For Ge4Se3S (Pm), the distance to the site's neighbours depends on the share of Ge replaced by Al. The aim is a distance to the site's neighbours of 2.426 Å, within 0.008 Å. We calculate it with rev-vdW-DF2 in VASP. Only the settings 0, 6.25, 12.5 and 25 % can be computed. Values between them are not available.

A first calculation at 6.25 % yields 2.496 Å. This is too high. One run does not show which way to go. A second run is therefore made at 12.5 %. It gives 2.489 Å. The last step went the right way, but not far enough. The next run is at 25 %, further on. It gives 2.431 Å. This is within the tolerance. No further run is needed.